### The share of Ga replaced by In needed for a chosen lattice parameter a in Ga4SbAs2P (Pm)

The question is at which share of Ga replaced by In the lattice parameter a of Ga4SbAs2P (Pm) reaches 7.568 Å, within 0.030 Å. We answer it with MACE-MPA-0 calculations in MACE. Only 0, 25, 50, 75 and 100 % are possible settings for a run here.

We start at 50 % and get 7.437 Å. This is below the target, and one run is not enough to know which way to move. At 0 % the result is 7.116 Å.

Drawing a line through the last two points puts the target near 70 %. We take 75 %, the closest option, and get 7.518 Å. Good direction, not there yet. Going further to 100 % gives 7.646 Å. The two neighbouring settings 75 % and 100 % give results on either side of 7.568 Å, and both are outside the tolerance. 75 % is the nearer of the two, with 7.518 Å. If we connect the two results with a straight line, it meets 7.568 Å at about 85 %.

The table below lists every run described above, in the order they were made.

| share replaced (%) | a (Å) |
|---|---|
| 50 | 7.437 |
| 0 | 7.116 |
| 75 | 7.518 |
| 100 | 7.646 |